Using GPAW with PBEsol+D3(BJ), we search for the biaxial strain in the (001) plane at which the volume per atom of InHF2 (P4/mmm) comes to 15.73 Å³ within 0.04 Å³. The calculations are limited to a fixed set of settings, namely -2.4, -1.6, -0.8 and 0 %.

A first calculation at 0 % yields 16.08 Å³. So far the value is too high. Since stretching a crystal usually gives it more volume, the next run moves to the side that this points to, with -1.6 %, and gives 15.63 Å³. Because the target sits between the values at -1.6 % and 0 %, we choose -0.8 % next and obtain 15.85 Å³. This search finds no suitable setting. The closest result is 15.63 Å³, from -1.6 %, and it belongs to the neighbouring pair -1.6 % and -0.8 %, whose results lie on either side of the target of 15.73 Å³ without either being within the tolerance. A straight line between them reaches the target at roughly -1.24 %.